The biaxial strain in the (100) plane at which ZnBeTeSe (Pmm2) reaches a target band gap

The band gap of ZnBeTeSe (Pmm2) is calculated at several values of biaxial strain in the (100) plane with revPBE+D3(BJ) in Quantum ESPRESSO, until it reaches 1.38 eV to within 0.02 eV. Structural relaxation was carried out separately, with PBE+D3(BJ), before these values were calculated. Runs can be carried out at 0, +1.2, +2.4 and +3.6 %, and nowhere in between.

At 0 %, the first calculation gives 1.52 eV.
With the first result too high at an end of the range, only one side of the settings was left to try. Setting +2.4 % came next and yielded 1.27 eV.
A straight line through the last two runs reaches the target at about +1.3 %. The nearest available setting is +1.2 %, which gives 1.39 eV.
The result is within the tolerance, and no further runs are needed.